A crystal with a minimum direct gap of 6.415 eV within 0.200 eV is sought among 12 crystals of space group I-4m2. The calculations, performed one candidate at a time, employ LDA in Quantum ESPRESSO 7.5. Prior to these calculations, all structures had been relaxed using r2SCAN. The following table gives the known mean atomic mass for all candidates.

```
candidate   mean atomic mass (u)
Al2InSb3                    89.0
Y2H2C                       38.4
KScF4                       26.7
Sc3Ge2N3O4                  32.2
Sc2AlInN4                   36.0
KAlF4                       23.7
Al2BSb3                     71.7
Hf2SiGeO8                   48.8
Zr2SiGeO8                   34.3
KInF4                       38.3
ScTaSiGeO8                  37.9
LiLaV2O7                    32.7
```

Earlier results for crystals of space group I-4m2 show that those with a higher mean atomic mass mostly have a smaller minimum direct gap. This tendency guides the choice of candidates. The initial candidate, KInF4, returns a minimum direct gap of 3.853 eV. The value lies below the target. The next candidate, KAlF4, has a lower mean atomic mass of 23.7 u and gives 6.325 eV. This crystal is therefore the one sought, and the search ends after two runs.